Finding the share of Si replaced by Al that gives SiGe2 (C2/m) the wanted distance to the site's neighbours

At which share of Si replaced by Al does SiGe2 (C2/m) have a distance to the site's neighbours of 2.4670 Å? We accept a deviation of 0.0020 Å. The calculations use MACE-MPA-0 in MACE. Only the settings 0, 8.33, 12.5 and 25 % can be used for the runs.

The search starts at 0 %, with a result of 2.4024 Å. Our first run took an end setting. The value came out too low. So we can only move in one direction. We try 8.33 % and get 2.4682 Å.

This is close enough to 2.4670 Å. We stop after two runs. An interpolation between the runs puts exactly 2.4670 Å at about 8.18 %.